### Crystals of three elements screened for a given band gap

Among 10 crystals of three elements, one with a band gap of 1.953 eV ± 0.080 eV is to be found. mBJ calculations in VASP are made for one candidate at a time. Prior to these calculations, the structures were relaxed with PBEsol. Already available for all candidates is the mean atomic mass, as listed below.

```
candidate	structure	mean atomic mass (u)
AlInP2	Cm	50.9
Pb2SeS	R-3m	131.4
AgAu7O4	P2/m	129.2
MgCN2	R-3m	16.1
Al2B3P5	Cm	24.1
HfVS4	Pc	59.6
RhAgO2	R-3m	60.7
TiSO	P2_13	32.0
Co4Si3Ge	R3	49.1
HgCdSe2	R3m	117.7
```

Among crystals of three elements, a higher mean atomic mass has mostly been found together with a smaller band gap in earlier results. The choice of the next candidate was guided by this.

AgAu7O4 is calculated first, and its band gap comes out as 0.963 eV. The value lies below the target, and a candidate with a lower mean atomic mass is taken: RhAgO2 (60.7 u), which gives 1.045 eV. Too low a value is found, so the search moves to a lower mean atomic mass. For TiSO, with 32.0 u, 1.994 eV is obtained. This crystal matches the target of 1.953 eV within the tolerance and is taken as the result of the search.